# Which share of Ta replaced by Ag brings Ta (bcc) to the set volume per atom

For Ta (bcc), the share of Ta replaced by Ag is varied until the volume per atom is 17.699 Å³ within 0.050 Å³. Each run is a PBEsol calculation in GPAW. Runs are possible only at 0, 12.5, 50, 75 and 100 %.

At 100 % the result is 16.746 Å³. Result too low at the extreme setting used first. Only one side is left to try, starting with 75 %: 17.152 Å³. Drawing a straight line through the last two results puts the target near 41 %. Next run at 50 %, the nearest available, gives 17.253 Å³. Not far enough yet. The next run, further along at 12.5 %, gives 17.450 Å³. The last change moved toward the target without reaching it, so 0 % is next and gives 17.723 Å³. Close enough to 17.699 Å³, and the search stops here.

All runs above, in order of execution:

| share replaced (%) | volume per atom (Å³) |
|---|---|
| 100 | 16.746 |
| 75 | 17.152 |
| 50 | 17.253 |
| 12.5 | 17.450 |
| 0 | 17.723 |